This entry searches 11 point defects in crystals that contain aluminium for a maximum gap near the Fermi level of 2.752 eV within 0.100 eV. Each candidate is calculated in turn with LDA in Quantum ESPRESSO 7.5.

For each candidate, the change in volume per atom is known from earlier calculations:

```
candidate   crystal structure                                                               defect  change in volume (%)
Sc2AlInN4                P2/m  Ti-doped, −0.5% biaxial strain in the (001) plane, cell of 32 atoms                -0.566
Al5GaN6                  P31m                                                               20% Zn                 2.023
LiAlO2                   R-3m                                           Cd-doped, cell of 64 atoms                 4.991
ScAlInN3                 P3m1                                            O-doped, cell of 24 atoms                -0.018
Al2AsP                  P-4m2                                            S-doped, cell of 32 atoms                -1.246
Al2GaN3                  P3m1                                                               25% Sc                 5.421
AlGaIn2O6               P-6m2                                           Cl-doped, cell of 40 atoms                 4.044
Sc2Al2InN5                R3m                                           Zn-doped, cell of 40 atoms                 0.664
NbAlO4                   Cmmm                                            F-doped, cell of 24 atoms                 0.636
Al4Ga2As5P               P3m1                                           Te-doped, cell of 36 atoms                 2.004
LaAlO3                   R-3c                                                              8.33% N                 0.728
```

Within point defects in crystals that contain aluminium, earlier data link a larger change in volume per atom with a larger maximum gap near the Fermi level in most cases. This guides the choice, and the rule is not applied beyond point defects in crystals that contain aluminium.

A first calculation for Zn-doped Sc2Al2InN5 yields 1.141 eV. The next candidate, Cl-doped AlGaIn2O6, has a larger change in volume per atom of 4.044 % and gives 1.802 eV. This is too low, so a crystal with a larger change in volume per atom is next: Al2GaN3 with 25% Sc, with 5.421 %. It gives 2.698 eV. With this result the crystal meets the target of 2.752 eV, after three runs in all.